Finding a target minimum direct gap among crystals that contain boron

The target is a minimum direct gap of 2.4 eV, with a tolerance of 0.1 eV. The candidates are 10 crystals that contain boron. The minimum direct gap comes from r2SCAN calculations in GPAW, one crystal at a time. The geometries used here come from an earlier relaxation with r2SCAN+rVV10.

The mean atomic mass of each candidate is already known and listed below.

```
candidate    structure  mean atomic mass (u)
GaBN2             Aem2                    27
AlBN2            P-62m                    16
BN                Fmm2                    12
BN               P-6m2                    12
BS                R-3m                    21
GaBN2            P-62m                    27
B6AsN5             R32                    17
InBN2             Aem2                    38
B2O3              R-3c                    14
BN         zinc blende                    12
```

Earlier data on crystals that contain boron link the mean atomic mass to the minimum direct gap. A higher mean atomic mass there mostly means a smaller minimum direct gap. This directs the search. The first run is for B2O3. Its minimum direct gap is 5.8 eV. The result is above the target. The next candidate should have a higher mean atomic mass. GaBN2 (Aem2), at 27 u, gives 3.8 eV. The last two points, joined by a straight line, reach the target near a mean atomic mass of 36 u. InBN2 is the nearest candidate left (38 u). It gives 2.4 eV. This crystal is the one sought. The search ends.